## Finding the biaxial strain in the (100) plane at which Si3GeO8 (C2/m) reaches a wanted mean nearest-neighbour distance

I want the biaxial strain in the (100) plane at which Si3GeO8 (C2/m) has a mean nearest-neighbour distance of 1.8333 Å, to within 0.0004 Å. To find it, I run rigid-ion Morse calculations in LAMMPS. Only the following settings can be computed: -0.5, 0, +0.5 and +1 %.

I start at 0 %, which gives 1.8268 Å. The result is too low. I know that stretching a crystal usually moves its atoms apart, so the next setting is +0.5 %. It gives 1.8322 Å. The last step went the right way but not far enough, so I go on to +1 %. It gives 1.8333 Å. With this I have met the target of 1.8333 Å after three runs.

I collect all of these runs in the following table, in the order in which I made them.

```
strain (%)  mean nearest-neighbour distance (Å)
0                                        1.8268
0.5                                      1.8322
1                                        1.8333
```